We look among 15 point defects in crystals that contain aluminium for one with a maximum gap near the Fermi level of 1.31 eV, to within 0.10 eV. Each candidate is calculated separately with LDA in VASP.

From earlier calculations, the distance to the site's neighbours of each candidate is already known:

```
candidate   crystal structure                                                                 defect  mean distance to neighbours (Å)
ScAl2GaO6                  R3                                             Sn-doped, cell of 40 atoms                            2.187
Al2InAsP2                P3m1                                                                 25% Se                            2.567
Al4InSbAs4               Imm2                                             Si-doped, cell of 30 atoms                            2.507
AlN                  wurtzite                                             Cd-doped, cell of 36 atoms                            2.146
Al2CdS4                spinel                                             In-doped, cell of 28 atoms                            2.482
Al2CdTe4                  I-4                                             Sb-doped, cell of 35 atoms                            2.984
AlGa4As3P2                R3m                                             Ge-doped, cell of 30 atoms                            2.382
Al2SbAs                   R3m                                             Cd-doped, cell of 28 atoms                            2.651
Al2BiSb                   R3m                                             Se-doped, cell of 28 atoms                            2.598
Al5GaSb6                 P3m1                                             Zn-doped, cell of 36 atoms                            2.591
Al5AsP4                   R3m                                             Se-doped, cell of 40 atoms                            2.501
Al2GaInO6               P-3m1                                                               5.56% Cl                            2.360
AlSb                 wurtzite  Te-doped, +2.25% biaxial strain in the (0001) plane, cell of 36 atoms                            2.762
Al3Ga2Sb5                 R3m                                             Sn-doped, cell of 30 atoms                            2.603
AlCuO2                   R-3m                                             Zn-doped, cell of 28 atoms                            1.964
```

We rely on a trend seen earlier for point defects in crystals that contain aluminium: where the distance to the site's neighbours is larger, the maximum gap near the Fermi level is mostly smaller. This helps decide which candidate comes next. The first candidate is In-doped Al2CdS4, and its maximum gap near the Fermi level comes out at 1.82 eV. That is above the target, so the next candidate should have a larger distance to the site's neighbours: Sn-doped Al3Ga2Sb5, whose distance to the site's neighbours is 2.603 Å. It gives 0.28 eV. A straight line through the last two results suggests a distance to the site's neighbours near 2.522 Å. Si-doped Al4InSbAs4, at 2.507 Å, is the nearest remaining candidate and yields 0.66 eV. To bring the value up toward the target, we try a smaller distance to the site's neighbours. Se-doped Al5AsP4, at 2.501 Å, gives 1.28 eV. That meets the requirement, and this crystal is the one the search was after. The search took four runs.